## Finding the biaxial strain in the (001) plane that gives HfTiSi2O8 (Pm) its wanted volume per atom

Which biaxial strain in the (001) plane gives HfTiSi2O8 (Pm) a volume per atom of 9.469 Å³, within 0.020 Å³, is the question here, and calculations with PET-MAD-S 1.6 in UPET settle it. We restrict the runs to -3, -2, -1 and 0 %, and no intermediate settings are computed.

A first run at −2 % returns 9.371 Å³.

The value so far is too low. Since stretching a crystal usually gives it more volume, the search moves to −1 %, which gives 9.474 Å³.

This meets the target of 9.469 Å³ within the tolerance, so no further runs are needed.